We look for a density of 2.64 g/cm³, to within 0.20 g/cm³, among 11 crystals of three elements, calculating the candidates one by one with PBEsol in VASP. The mean atomic mass needs no new calculation. The values for all candidates are these:

| candidate | mean atomic mass (u) |
|---|---|
| YAlO3 (Pnma) | 32.8 |
| Cs2HfI6 (Fm-3m) | 134.0 |
| MnCdTe2 (Pmmm) | 105.6 |
| CrWN2 (P-62m) | 66.0 |
| AlCoNi (I4mm) | 48.2 |
| Ga2InP3 (C222_1) | 57.9 |
| CrReO6 (P4mm) | 41.8 |
| Sc3HfB8 (P6/mmm) | 33.3 |
| LaAlO3 (C2/m) | 42.8 |
| Al5GaP6 (P-4m2) | 32.5 |
| CaCS3 (R-3c) | 29.7 |

Within crystals of three elements, earlier results show the mean atomic masses and densities mostly rising together, with a higher mean atomic mass usually meaning a higher density. This is what guides our choice.

Our first choice is Ga2InP3. Its density is 4.42 g/cm³. To bring the result down, we choose Sc3HfB8, whose mean atomic mass is lower at 33.3 u. The calculation gives 5.64 g/cm³. For Sc3HfB8 the result moved the wrong way, against the rule of thumb, which shows that the mean atomic mass does not settle everything. The search continues. To bring the result down, we choose CaCS3, whose mean atomic mass is lower at 29.7 u. The calculation gives 2.22 g/cm³. The result is below the target, so we pick a crystal with a higher mean atomic mass. YAlO3, at 32.8 u, gives 5.37 g/cm³. The result is above the target, so we pick a crystal with a lower mean atomic mass. Al5GaP6, at 32.5 u, gives 2.65 g/cm³. With this result inside the tolerance, the search has found its crystal after five runs.